One of 13 crystals that contain aluminium is wanted whose Young's modulus is 352.86 GPa within 10.00 GPa. The Young's modulus comes from PET-OMat-S runs in UPET, one crystal per run.

The candidates and their formation energies, as obtained in earlier calculations:

```
candidate          formation energy (eV/atom)
Ta2NbAl9 (C2/m)                         -0.35
Sc3AlGa4S12 (R3)                        -1.04
Al6In (C2/m)                             0.08
Al4Sb2AsP (P1)                          -0.31
Sc2AlN3 (P-3m1)                         -1.67
Al4NiAg3 (R3)                           -0.15
TaAlW5Mo (R3m)                           0.01
Sc7AlN8 (R-3m)                          -1.85
Al2SbAs (Pmn2_1)                        -0.29
NbAl2Mo3N6 (P3m1)                       -0.68
Al4AuPt (Cccm)                          -0.47
Na2Al2SiGe (P4mm)                       -0.15
Al2Ga2Sb3As (R3m)                       -0.19
```

In earlier results for crystals that contain aluminium, formation energies and Young's moduli mostly move in opposite directions: a higher formation energy, a lower Young's modulus. The selection follows this trend. The calculation for Sc2AlN3, the first candidate, yields 336.05 GPa. The result is below the target. We move to a lower formation energy and take Sc7AlN8 (-1.85 eV/atom), which gives 346.83 GPa. This is the crystal that was looked for. Total: two runs.